The aim of this part is to find the share of W replaced by Nb at which the density of W4TeSe4S3 (Cm) reaches 7.3 g/cm³, to within 0.1 g/cm³, using rev-vdW-DF2 calculations in VASP. Only the settings 0, 25, 50, 75 and 100 % were available for the runs.

I started with a run at 25 %, which gives 8.0 g/cm³. The result is above the target, but with only one run it is not clear in which direction to change the setting, so I ran a second calculation at 0 %, giving 8.7 g/cm³. A linear estimate from the last two runs puts the target near 50 %, so I chose the nearest available setting, 50 %, where the result is 7.2 g/cm³. As this falls within the allowed deviation from 7.3 g/cm³, the search stopped here, having taken three runs in total.